**Screening of crystals that contain cadmium for minimum direct gap**

Which of 11 crystals that contain cadmium has a minimum direct gap of 3.573 eV, within 0.070 eV? The minimum direct gap is calculated for one candidate at a time with PBE in GPAW. Structures had previously been relaxed with PBEsol. Known values of mean atomic mass for the candidates are as follows.

```
candidate       structure  mean atomic mass (u)
MgCdTe2             P-4m2                  98.0
Cd4HgTe5             Imm2                 128.8
Ca3CdO4            P4/mmm                  37.1
MgZnCd2Se4           P3m1                  78.8
CdSO4              Pmn2_1                  34.7
MgZn2CdS4              Pm                  49.5
MgZn2CdO4            P3m1                  41.4
Sc3Zn2Ga3CdO12         Cm                  37.1
Zn3CdSe4               Pm                  78.1
ZnCdTe2              P3m1                 108.2
CdSnO3               C2/m                  55.8
```

Candidates are selected according to a trend among crystals that contain cadmium: earlier results show that a higher mean atomic mass mostly goes with a smaller minimum direct gap.

The first candidate, Cd4HgTe5, gives a minimum direct gap of 0.434 eV.

Since the value is too low, CdSO4 follows, with its lower mean atomic mass of 34.7 u. The result is 3.532 eV.

This meets the target of 3.573 eV within the tolerance, so the crystal is the one looked for.